# Search over biaxial strain in the (0001) plane for a target volume per atom of SiGe (P-6m2)

Using VASP 6.6.1 with r2SCAN, I looked for the biaxial strain in the (0001) plane at which the volume per atom of SiGe (P-6m2) came to 21.76 Å³, allowing a deviation of 0.07 Å³. The set of settings open to calculation was 0, +1.2, +2.4 and +3.6 %, and nothing else.

The starting point was 0 %, and the run there gave 21.31 Å³. With the result too low, I used the fact that stretching a crystal usually gives it more volume to pick the side of the next step. +2.4 % gave 22.22 Å³. Drawing a straight line through the last two results put the target at roughly +1.2 %, so I ran the closest available setting, +1.2 %. It gave 21.76 Å³. Since that was close enough to 21.76 Å³, no further runs were needed.

Below is the full list of runs, in the same order as they were made.

```
strain (%),volume per atom (Å³)
0,21.31
2.4,22.22
1.2,21.76
```